This search covers 9 films with (001) faces that contain cobalt. The goal is a density of states near the Fermi level of 0.816 states/eV per atom, within 0.010 states/eV per atom. Each candidate is calculated in turn with PBEsol in the unnamed plane-wave code. The table below lists the mean nearest-neighbour distance of each candidate. These values come from earlier calculations.

| candidate | crystal structure | film | mean nearest-neighbour distance (Å) |
|---|---|---|---|
| ZnAlCo4Cu2(001) | – | 8 Å, Zn at the surface | 2.4155 |
| Al2Co3Si(001) | – | 12 Å, Si at the surface | 2.3955 |
| TiAlCo4Cu2(001) | – | 8 Å, Ti at the surface | 2.3877 |
| Ti2Co(001) | I4/mmm | 9.5 Å | 2.5014 |
| Co2PdRuSi4(001) | – | 9 Å, Pd at the surface | 2.3386 |
| CoIrSiGe(001) | P2_1 | 9.4 Å | 2.3502 |
| TiAl2Co3(001) | – | 12 Å, Ti at the surface | 2.4231 |
| FeCo(001) | – | 8 Å, Fe at the surface | 2.3785 |
| ThCo(001) | – | 8 Å, Co at the surface | 2.5563 |

Candidates are chosen with one trend in mind. In earlier results for films with (001) faces that contain cobalt, those with a larger mean nearest-neighbour distance mostly show a higher density of states near the Fermi level.

1. Candidate one is CoIrSiGe(001). Its calculated density of states near the Fermi level is 0.717 states/eV per atom.
2. The value falls short of the target. The search moves to a larger mean nearest-neighbour distance. FeCo(001) has 2.3785 Å and gives 0.810 states/eV per atom.

The search is complete after two runs. This crystal meets the target.